# A screen of crystals that contain tantalum for a chosen volume per atom

Among 11 crystals that contain tantalum, we look for a volume per atom of 15.4 Å³, allowing a tolerance of 0.3 Å³. The volume per atom is computed with PET-MAD-S 1.6+D3(BJ) in UPET 0.3.1, one candidate at a time. Each candidate's mean atomic mass is available beforehand and is shown below.

| candidate | structure | mean atomic mass (u) |
|---|---|---|
| K2TaNbO6 | P4/mmm | 44.8 |
| TaGaAs2Br2 | Pm | 93.4 |
| TaRuSb | half-Heusler | 134.6 |
| Ta3NbO10 | Pm | 56.8 |
| NaLiTaNbO6 | R3 | 40.0 |
| TaAlO4 | P-4m2 | 45.3 |
| TaAgO3 | Fd-3m | 67.4 |
| KLiTa2O6 | R32 | 50.4 |
| LaTaO4 | P-4m2 | 64.0 |
| TaNbN2 | Imm2 | 75.5 |
| TaNbP2 | Cm | 84.0 |

Earlier results for crystals that contain tantalum show a tendency for the volume per atom to be larger when the mean atomic mass is higher. This is used to guide the selection. The search begins with Ta3NbO10. Its volume per atom is 13.8 Å³. Because this is too low, the search moves to LaTaO4, a crystal with a higher mean atomic mass of 64.0 u. Its result is 12.3 Å³. The calculation for LaTaO4 does not follow the rule of thumb, since the result moves away from the target. Other factors besides the mean atomic mass matter, so we continue. Since the result is too low, the next candidate should have a higher mean atomic mass. We choose TaNbP2, with 84.0 u, and obtain 15.6 Å³. With this result, the crystal sought has been found, after three runs in total.